We look for a crystal among 11 sheets that contain tellurium whose minimum direct gap is 1.05 eV, to within 0.04 eV. Candidates are calculated one by one with LDA in CP2K. Earlier calculations give the mean nearest-neighbour distance for every candidate, as shown in the following table.

```json
[
  {"candidate": "Sb2Te3", "form": "3 layers", "mean nearest-neighbour distance (Å)": 3.0177},
  {"candidate": "Bi2TeSe2", "form": "2 layers", "mean nearest-neighbour distance (Å)": 2.9247},
  {"candidate": "PbTe", "form": "single layer", "mean nearest-neighbour distance (Å)": 2.9368},
  {"candidate": "Ge2Sb4Te7Se", "form": "single layer", "mean nearest-neighbour distance (Å)": 2.8952},
  {"candidate": "Mo2Te3Se", "form": "single layer", "mean nearest-neighbour distance (Å)": 2.6463},
  {"candidate": "BiPTe2Se", "form": "single layer", "mean nearest-neighbour distance (Å)": 2.8347},
  {"candidate": "YTeCl", "form": "single layer", "mean nearest-neighbour distance (Å)": 2.8319},
  {"candidate": "GeBi2Te4", "form": "2 layers", "mean nearest-neighbour distance (Å)": 3.0003},
  {"candidate": "SnBiSbTe4", "form": "2 layers", "mean nearest-neighbour distance (Å)": 3.0508},
  {"candidate": "Mo4Te2SeS5", "form": "single layer", "mean nearest-neighbour distance (Å)": 2.4433},
  {"candidate": "MoTe2", "form": "turned 180°, Te over Mo", "mean nearest-neighbour distance (Å)": 2.7069}
]
```

In earlier results for sheets that contain tellurium, the minimum direct gap was mostly smaller when the mean nearest-neighbour distance was larger. The next candidate is chosen with this in mind.

The first candidate is Sb2Te3, whose minimum direct gap comes out at 0.26 eV.

The value lies below the target. The next candidate, MoTe2, has a smaller mean nearest-neighbour distance of 2.7069 Å and yields 1.11 eV.

The value is too high, which points to a larger mean nearest-neighbour distance. The next choice, YTeCl at 2.8319 Å, yields 2.03 eV.

Contrary to the rule of thumb, YTeCl takes us further from the target. The mean nearest-neighbour distance clearly does not decide everything, and we carry on. Since the result exceeds the target, the next choice is GeBi2Te4, whose mean nearest-neighbour distance of 3.0003 Å is larger. It yields 0.56 eV.

A straight line through the last two results puts the target at a mean nearest-neighbour distance of about 2.9442 Å. Of the remaining candidates, PbTe comes nearest (2.9368 Å), and it gives 1.07 eV.

The search therefore ends with this crystal.